# Finding the biaxial strain in the (001) plane at which BaZrO3 (cubic perovskite) reaches a target volume per atom

The task is to bring the volume per atom of BaZrO3 (cubic perovskite) to 15.023 Å³, within 0.040 Å³, by changing the biaxial strain in the (001) plane. Each run is a rigid-ion Morse calculation in LAMMPS. We can only run the calculation at -1.5, -0.75, 0, +0.75 and +1.5 %. No other settings are available.

We begin with 0 % and obtain 14.778 Å³. From physics we know that stretching a crystal usually gives it more volume. The current value is too low, so we move to +0.75 %. The result is 14.952 Å³.

The last step went the right way, but not far enough. So we go on to +1.5 %. It gives 15.129 Å³. We end with the pair +0.75 % and +1.5 %. They are neighbours, and their results lie on either side of 15.023 Å³. Neither is within the tolerance. The closer one is +0.75 %, at 14.952 Å³. Along a straight line between the two results, the target would be reached at about +1.05 %.